The task was to set the thickness of a hydrogen-capped film with (001) faces so that Si (diamond) had a minimum direct gap of 2.0 eV, within 0.1 eV. Calculations with PBE in VASP 6.6.1 answered it. Before these calculations, the structures were relaxed with r2SCAN. Runs were possible only at 4.1, 5.4, 6.8 and 8.2 Å.

A first run at 6.8 Å came out at 1.7 eV.

This was too low. With one run only, the direction was unknown. A run at 5.4 Å gave 2.0 eV. This lay within the tolerance of the target, so we stopped.